The question is which share of Ni replaced by Pd gives In2Ni4CuAg (Pm) a density of 10.48 g/cm³, allowing 0.06 g/cm³. It is settled by PBEsol calculations in SIESTA. Of all possible settings, only 0, 37.5, 62.5, 75 and 100 % are covered by calculations.

The first run, at 75 %, gives 10.61 g/cm³.

This is too high. A single run does not show which way to go, so a second run is made at 62.5 %. It gives 10.47 g/cm³.

That result meets the target of 10.48 g/cm³ within the tolerance, so no further runs are needed.

An exact value of 10.48 g/cm³ corresponds, by interpolation, to about 63.4 %.